**Picking one of the crystals that contain tin by its minimum direct gap**

We have 13 crystals that contain tin. We want one with a minimum direct gap of 3.49 eV, give or take 0.10 eV. Each candidate is calculated separately with rev-vdW-DF2 in VASP 6.6.1. Before these calculations, the crystal structures had been relaxed. The method for that was PBEsol.

One thing is known in advance: the mean atomic mass. This table gives it for each candidate.

| candidate | structure | mean atomic mass (u) |
|---|---|---|
| SnSiO3 | R-3 | 38.96 |
| SiSnN2O | Cc | 38.16 |
| Si2SnO6 | C2 | 30.10 |
| ZnSnP2 | I-42d | 61.51 |
| Zn4SiSnO8 | I-4 | 38.31 |
| Sr2TiSnO6 | I4/m | 43.78 |
| BaSnO3 | cubic perovskite | 60.81 |
| Ge2SnN4 | R3m | 45.71 |
| SiGeSnN4 | Cm | 39.35 |
| Li2HgSnSe3S | Cm | 75.27 |
| Sr2ZrSnO6 | I4/m | 48.12 |
| Ge4Sn2Te3Se3 | Cm | 95.64 |
| Sr2ZrSnO6 | P4mm | 48.12 |

Among crystals that contain tin, earlier results link the two properties. A higher mean atomic mass mostly comes with a smaller minimum direct gap. That guides the next choice.

Take Ge2SnN4 first. It gives 1.00 eV. The result is too low, so the next mean atomic mass should be lower. Si2SnO6 has 30.10 u. It gives 3.49 eV. That is close enough to the target. This crystal is the one, and it took two runs to find.